Which of the crystals that contain selenium has the wanted density

Search over 10 crystals that contain selenium. Target density: 7.393 g/cm³ within 0.100 g/cm³. Each candidate is a separate PBE+D3(BJ) calculation in VASP. Already available for all candidates: the mean atomic mass.

\begin{tabular}{lrr}
\hline
candidate & structure & mean atomic mass (u) \\
\hline
TiMoSe2S2 & P3m1 & 60.98 \\
Y4TeSeO4 & C2/m & 62.62 \\
CdSe4S & Pmn2\_1 & 76.73 \\
Sc4Te5Se & Cm & 89.68 \\
Hg3Te2Se & P3m1 & 155.99 \\
Sc2Te2Se & Cm & 84.82 \\
ZrSn2Se6 & C2/m & 89.16 \\
Ge3SeS5 & P3m1 & 50.80 \\
W2MoSe2S4 & Cm & 83.31 \\
PtSnSe3S & P3m1 & 97.13 \\
\hline
\end{tabular}

The search relies on earlier results for crystals that contain selenium. In these, the density is mostly higher where the mean atomic mass is higher.

Sc2Te2Se is calculated first. It gives 5.859 g/cm³. The value is too low, so the search moves to a higher mean atomic mass. PtSnSe3S has 97.13 u, and its result is 7.366 g/cm³. This crystal fits. The search is complete after two runs.